We want the share of Ge replaced by Si that brings the volume per atom of Ge (Cmcm) to 22.0 Å³, to within 0.2 Å³. Calculations with PET-OMat-S in UPET are used to find it. Only the settings 0, 25, 50, 87.5 and 100 % can be used for runs.

Our first setting is 100 %. The result is 20.4 Å³.

Since the first run already sat at one end of the range and fell short, the search can only continue in one direction. The next run uses 50 % and returns 22.0 Å³.

Since this is close enough to 22.0 Å³, within the tolerance, no further runs are needed. The search took two runs in total.